For MgAg3 (Cu3Au type), the biaxial strain in the (001) plane yielding a mean nearest-neighbour distance of 2.87 Å to within 0.01 Å is sought. PET-OMat-S calculations with UPET 0.3.1 are used for this purpose. Runs could be performed at -2.4, -1.6, -0.8 and 0 % only.

The search is started at 0 %, where 2.94 Å is obtained. The current value was too high. Given that stretching a crystal usually moves its atoms apart, a run at −1.6 % was carried out, and 2.89 Å was found. Linear estimation based on the last two runs gives a setting of about −2.24 %. The run at −2.4 %, the closest available, results in 2.87 Å. This result is within the tolerance, so the search was concluded.

The following table gives all runs described above, in the sequence in which they were carried out.

| strain (%) | mean nearest-neighbour distance (Å) |
|---|---|
| 0 | 2.94 |
| −1.6 | 2.89 |
| −2.4 | 2.87 |